Finding the biaxial strain in the (010) plane that gives Y2Zr3Al3 (Amm2) the wanted mean nearest-neighbour distance

This search looks for the biaxial strain in the (010) plane that brings the mean nearest-neighbour distance of Y2Zr3Al3 (Amm2) to 2.92 Å, within 0.01 Å, using PBE in VASP. Calculations are available at -2, -1, 0, +1 and +2 % and at no other settings.

First run at +1 % gives 2.98 Å. Stretching a crystal usually moves its atoms apart. With the current value too high, that points to 0 %, which gives 2.96 Å. A straight line through the last two runs reaches the target at about −2.0 %. The nearest available setting is −2 %, which gives 2.92 Å. This is within the tolerance, so the search ends.